For 8 sheets that contain tellurium, the electron affinity is calculated with r2SCAN in GPAW 26.7.0, candidate by candidate, until one reaches 4.870 eV within 0.040 eV. Before these calculations, all structures had been relaxed with r2SCAN+D3(BJ). The table below collects the band gap of all candidates, as obtained in earlier calculations.

```json
[
  {"candidate": "MoTeSe", "form": "2 layers", "band gap (eV)": 1.248},
  {"candidate": "Hf2TeSeS2", "form": "2 layers", "band gap (eV)": 0.295},
  {"candidate": "As2Te3", "form": "2 layers", "band gap (eV)": 0.624},
  {"candidate": "Sn4TeSe4S3", "form": "single layer", "band gap (eV)": 1.017},
  {"candidate": "BiSbTe2Se", "form": "single layer", "band gap (eV)": 0.932},
  {"candidate": "InTe", "form": "2 layers", "band gap (eV)": 1.347},
  {"candidate": "Bi2Te3", "form": "single layer", "band gap (eV)": 1.295},
  {"candidate": "GaTe", "form": "single layer", "band gap (eV)": 1.850}
]
```

The choice of candidate follows a trend from earlier results for sheets that contain tellurium: where the band gap is larger, the electron affinity is mostly smaller.

1. The first run, for MoTeSe, yields an electron affinity of 4.425 eV.
2. With the value too low, BiSbTe2Se follows, with a smaller band gap of 0.932 eV. It yields 4.354 eV.
3. Against expectation, BiSbTe2Se moves the result away from the target. Since band gap does not account for everything, the search proceeds. With the value too low, Hf2TeSeS2 follows, with a smaller band gap of 0.295 eV. It yields 4.897 eV.

With this value inside the tolerance, the crystal is the one sought, and the workflow finishes after three runs.